## Screening of films that contain phosphorus for a prescribed ionisation energy

Objective: identify which of 12 films that contain phosphorus has an ionisation energy of 4.7 eV, within 0.1 eV. The ionisation energy is calculated for one candidate at a time with PBE in CP2K. Structures used in these calculations had been relaxed with PBEsol. For each candidate, the band gap from earlier calculations is as follows.

| candidate | crystal structure | film | band gap (eV) |
|---|---|---|---|
| Ga2AsP(11-20) | P3m1 | 5.9 Å | 0.908 |
| In3As2P(110) | – | 13 Å, P at the surface | 0.593 |
| AlGaPN(11-20) | P3m1 | 7.0 Å | 1.148 |
| GaIn4As4P(010) | Imm2 | 4.2 Å | 0.923 |
| Al2In3P5(100) | I-4m2 | 6.1 Å | 0.388 |
| LiCrPBr(11-20) | P3m1 | 7.0 Å | 0.337 |
| InBP2(11-20) | R3m | 5.4 Å | 0.216 |
| Al5As2P3(110) | – | 10 Å, As at the surface | 0.845 |
| Ga5As3P2(11-20) | R3m | 3.9 Å | 1.680 |
| Sc5Al5In10P4N16(010) | – | 8 Å, P at the surface | 1.221 |
| BP(110) | zinc blende | 20.8 Å | 0.391 |
| Al2AsP(11-20) | R3m | 15.8 Å | 1.088 |

Selection rule, valid for films that contain phosphorus: a larger band gap mostly indicates a higher ionisation energy, according to earlier results.

1. The first candidate is Al2AsP(11-20). Its ionisation energy is 5.6 eV.
2. Above target. Selecting a smaller band gap: InBP2(11-20), band gap 0.216 eV, result 4.3 eV.
3. Joining the last two results by a straight line gives a band gap of about 0.484 eV for the target. The closest candidate left is BP(110), at 0.391 eV, which yields 5.5 eV.
4. Linear estimate: target at band gap ≈ 0.274 eV. Nearest remaining candidate: LiCrPBr(11-20), band gap 0.337 eV. Result: 4.7 eV.

The value lies within the tolerance around the target of 4.7 eV, so this crystal is the one sought.